At which biaxial strain in the (001) plane does the density of AlAs (zinc blende) reach 3.632 g/cm³, within 0.006 g/cm³? Calculations with PBE in Quantum ESPRESSO answer this. Calculations are available only at the following settings: -3, -2, -1 and 0 %.

The first run, at 0 %, gives 3.591 g/cm³.

The value so far is too low. Since stretching a crystal usually lowers its density, the next setting should lie on the side this indicates, so we try -2 %. It gives 3.671 g/cm³.

A linear estimate from the last two runs puts the target at about -1.0 %. The nearest setting we can use is -1 %, and it gives 3.630 g/cm³.

This lies close enough to the target, and we stop here.